Calculations with PBEsol in VASP determine at which share of Si replaced by Ge the band gap of Si3N4 (Fd-3m) reaches 2.274 eV within 0.020 eV. Computations were restricted to 0, 16.7, 66.7, 83.3 and 100 %.

We start at 0 %, which gives 3.277 eV. The first run, at the limit of the available settings, gave too high a value. Only the settings on one side are left, and 16.7 % is tried next: 2.336 eV. The step was in the right direction but too short. Going further, to 66.7 %, gives 2.274 eV. At 66.7 %, the result of 2.274 eV meets the target. The search took three runs.

The runs described above are summarized in the following table, in order of execution.

| share replaced (%) | band gap (eV) |
|---|---|
| 0 | 3.277 |
| 16.7 | 2.336 |
| 66.7 | 2.274 |